### Adjusting the pressure to set the density of Al2InSb3 (P3m1)

The question was at which pressure the density of Al2InSb3 (P3m1) would reach 4.89 g/cm³, within 0.02 g/cm³. Calculations with PBEsol in VASP 6.6.1 were used to answer it. No settings other than 0, 1.5, 3 and 4.5 GPa could be used for the runs.

Starting at 0 GPa, the calculation gave 4.77 g/cm³. Because pressure raises the density, and the value up to this point was too low, 1.5 GPa was taken as the next setting. It yielded 4.90 g/cm³. Since the value was within the tolerance, the search concluded, having required two runs in all.